**Determination of the thickness of a film with (10-10) faces giving a set electron affinity for CdTe (wurtzite)**

The thickness of a film with (10-10) faces is sought at which the electron affinity of CdTe (wurtzite) comes to 3.72 eV, within 0.03 eV. The electron affinity is calculated with HSE03 in VASP 6.6.1. Before these calculations, the structures had been relaxed with PBEsol. The admissible settings are 4, 7.9, 11.9 and 15.9 Å, and no others.

The first run is at 15.9 Å and gives 3.81 eV.

Since the first run already sat at an end of the range and came out too high, every remaining candidate lies on one side of it. Next: 11.9 Å. Result: 3.72 eV.

The result lies within the tolerance around the target 3.72 eV. The search stops after two runs.